The aim was a mean nearest-neighbour distance of 2.23 Å for CsO (Immm), within 0.01 Å, by adjusting the pressure. All runs were PET-MAD-S 1.6 calculations in UPET 0.3.1. We can run at 0, 1, 2 and 4 GPa, but not at anything in between or beyond those.

At 4 GPa, the starting point, the result was 2.18 Å. So far the value had come out too low. As pressure usually brings the atoms closer together, the sensible next step was 1 GPa, and that run gave 2.21 Å.

Drawing a straight line through the last two results gives about −1.0 GPa for the target. The closest setting I could use was 0 GPa, and there the result was 2.23 Å. That falls within the tolerance, so no further runs were needed.